Goal of this search: a volume per atom of 13.087 Å³ for CdCN2 (R-3m), with a tolerance of 0.008 Å³. The setting varied is strain along [11-20] under uniaxial stress. Calculations use PBEsol in VASP. Only a limited set of settings is available. It consists of -1.5, -0.75, 0, +0.75 and +1.5 %.

Run one is at -1.5 %. It yields 13.024 Å³. We know that stretching a crystal usually gives it more volume. The current value is too low. This points to 0 % as the next setting. The result is 13.109 Å³. The target lies between the results at -1.5 % and 0 %. So -0.75 %, between the two, comes next. It gives 13.067 Å³. Between -0.75 % and 0 % lies the target, 13.087 Å³. These two settings are neighbours. Yet neither result is within the tolerance. The nearer one is -0.75 %, giving 13.067 Å³. Drawing a straight line between them, the target is reached at about -0.39 %.